## Finding the strain along [001] under uniaxial stress at which BaNi2As2 (I4/mmm) reaches the wanted uniaxial stress

At which strain along [001] under uniaxial stress does the uniaxial stress of BaNi2As2 (I4/mmm) come to 0.44 GPa, within 0.07 GPa? We answer this with PBE calculations in SIESTA 5.4.2. Only the settings -2, -1, +1 and +2 % are available for runs.

At -1 %, the first run gives -0.40 GPa.

It is known that more stretching needs more tensile stress. With the value too low, the next setting is +1 %, and it gives 0.41 GPa.

The result meets the target of 0.44 GPa within tolerance, and the search is complete.